We seek, among 11 crystals that contain bismuth, one whose effective hole mass is 1.923 mₑ within 0.060 mₑ, calculating the effective hole mass of one candidate at a time with PBE in GPAW 26.7.0.

Band gap of the candidates, from earlier calculations:

| candidate | structure | band gap (eV) |
|---|---|---|
| Ba2TaBiSe6 | Fm-3m | 0.5 |
| K2CuBiBr6 | Fm-3m | 0.6 |
| KTi2BiO6 | Amm2 | 2.6 |
| BiSbSe3 | Pmc2_1 | 0.8 |
| Ca2Mg4Bi3As | Cm | 0.5 |
| TlBiSeS | C2/m | 0.4 |
| CsBiO2 | R-3m | 0.7 |
| Ba2TaBiS6 | Fm-3m | 1.0 |
| Ca3Zn6BiAs3P2 | P31m | 0.3 |
| Ba2TaBiO6 | Fm-3m | 2.6 |
| BiF3 | Fm-3m | 4.0 |

Among crystals that contain bismuth, a larger band gap has mostly gone with a larger effective hole mass in earlier results. The choice of candidate follows this trend. First, K2CuBiBr6. Result: 0.415 mₑ. Too low. Next candidate, larger in band gap: BiF3 (4.0 eV), with 1.920 mₑ. This meets the target of 1.923 mₑ, so the search ends with this crystal.